For AlIn2As2P (Imm2), the share of In replaced by Ga yielding a volume per atom of 23.352 Å³ to within 0.200 Å³ is sought. PBEsol calculations with the unnamed code are used for this purpose. No settings other than 0, 25, 50, 75 and 100 % were available for the calculations.

The first run, at 25 %, gives 24.368 Å³.
Being too high, this value is followed by a second run at 0 %, which is needed to determine the direction of change and gives 25.259 Å³.
A straight line through the last two runs reaches the target at about 54 %. The nearest available setting, 50 %, gives 23.478 Å³.
The tolerance is therefore satisfied, and the search was completed after three runs.